Finding the biaxial strain in the (0001) plane that gives ZnSe (P6_3mc) a target minimum direct gap

Calculations with PBEsol in GPAW with local orbitals are used to find the biaxial strain in the (0001) plane at which ZnSe (P6_3mc) has a minimum direct gap of 1.02 eV, within 0.02 eV. Runs are available only at the following settings: 0, +1.2, +2.4 and +3.6 %.

The initial run is made at 0 % and gives 1.28 eV. With the first run at an end of the range and its value too high, only one direction is left to explore. The workflow continues with +2.4 %: 1.07 eV. The last step was in the right direction but short of the target. The run at +3.6 % yields 0.95 eV. Between +2.4 % and +3.6 % the result passes the target of 1.02 eV, but both values stay outside the tolerance and no further setting is available. The best result is 1.07 eV, at +2.4 %. A straight line through the two results reaches the target at about +2.9 %.